At which pressure does the lattice parameter b of AlIn3AsP3 (Amm2) reach 10.871 Å, within 0.009 Å? PBE calculations in VASP 6.6.1 answer this. The answer is limited to the computed settings, which are 0, 1, 2 and 3 GPa.

The first run, at 0 GPa, gives 10.991 Å. So far the value is too high. It is known that pressure usually shortens the lattice parameters. Accordingly 1 GPa is tried next and yields 10.936 Å. A straight line through the last two runs reaches the target at about 2.2 GPa. The nearest available setting, 2 GPa, gives 10.892 Å. Right direction, not far enough: the next run is at 3 GPa, giving 10.847 Å. Between the neighbouring settings 2 GPa and 3 GPa, the result crosses the target of 10.871 Å, but both values miss the tolerance. Closest is 2 GPa, giving 10.892 Å. A straight line through the two results meets the target at roughly 2.5 GPa.